At which biaxial strain in the (001) plane does the volume per atom of TiWSn4 (Fdd2) reach 22.43 Å³, within 0.07 Å³? Calculations with PBE in CP2K 2026.2 answer this. Only the settings 0, +1.5, +3 and +4.5 % are available for runs.

At 0 %, the first calculation gives 22.00 Å³. It is known that stretching a crystal usually gives it more volume. As the value so far is too low, +3 % is chosen next and yields 22.89 Å³. Drawing a straight line through the last two runs puts the target at about +1.4 %. The run at +1.5 %, nearest to it, gives 22.45 Å³. The result lies within the tolerance of the target, and the search stops after three runs.